For Li2Te (antifluorite), the aim is a mean nearest-neighbour distance of 2.829 Å, within 0.001 Å, and the strain along [001] under uniaxial stress needed for it is sought through calculations with PBE in VASP 6.6.1. Runs could be performed at 0, +0.75, +1.5 and +2.25 % and at no other settings.

Starting at +0.75 %, the value obtained is 2.825 Å. The value so far was too low. Since stretching a crystal usually moves its atoms apart, the next run moved to +2.25 %, which gave 2.832 Å.

The last two runs, joined by a straight line, point to about +1.61 %. The closest available setting, +1.5 %, gives 2.828 Å. The result falls within the tolerance, which concluded the search.